Which of the crystals that contain zinc has the Debye temperature we are after?

This example shows how to search 15 crystals that contain zinc for a Debye temperature of 384.2 K, to within 10.0 K, by calculating the Debye temperature of one candidate at a time with SevenNet-l3i5 in SevenNet 0.13.0. Here is the mean nearest-neighbour distance of each candidate, as found in earlier calculations.

| candidate | structure | mean nearest-neighbour distance (Å) |
|---|---|---|
| Zn3CuO4 | Cm | 1.9873 |
| Zn2Hg2SeS3 | P3m1 | 2.4582 |
| Mg3Zn3W2N8 | Pm | 1.9563 |
| Sr4MgZnN4 | Cmmm | 2.1924 |
| ZnHgTeSe | Pmm2 | 2.6181 |
| Zn3Mo | Cu3Au type | 2.7516 |
| Zn5Hg2TeS6 | R3m | 2.4220 |
| Mg5ZnSi2O10 | C2/m | 1.8134 |
| ZnAlFe2Co4 | P4/nmm | 2.4524 |
| Zn4HgTeSe4 | Imm2 | 2.5379 |
| MgZnCdCuO4 | Pm | 2.0111 |
| Hf4ZnPt | C2/m | 2.8974 |
| K2MgZnF6 | Fm-3m | 2.2007 |
| ZnGaInTe4 | I-4 | 2.7070 |
| ZnNiAgPd | Cm | 2.6839 |

Earlier results for crystals that contain zinc show that those with a larger mean nearest-neighbour distance mostly have a lower Debye temperature. We use this to guide our choice.

1. We start with K2MgZnF6, whose Debye temperature comes out as 457.7 K.
2. The result is above the target, so the next candidate should have a larger mean nearest-neighbour distance. We choose ZnAlFe2Co4, with 2.4524 Å, and get 374.2 K.

The result is near enough to 384.2 K, and this crystal is the one we wanted.